Finding the shear strain between [010] and [001] that gives TiO2 (Pbca) a chosen band gap

Our target is a band gap of 2.358 eV for TiO2 (Pbca), within 0.006 eV. We vary the shear strain between [010] and [001] and calculate each setting with LDA in SIESTA. We treat the settings as a discrete list: 0, +1.8, +3.6 and +5.4 %. A run at any value outside this list is not possible.

Our first setting is 0 %. It gives 2.240 eV. Our first choice is the setting at one end of the range, and the result is too low. Only one side is left to search. We continue with +1.8 %, which gives 2.254 eV. We are moving toward the target, but too slowly. A run further on, at +5.4 %, gives 2.361 eV. This is within the tolerance, so the search stops here.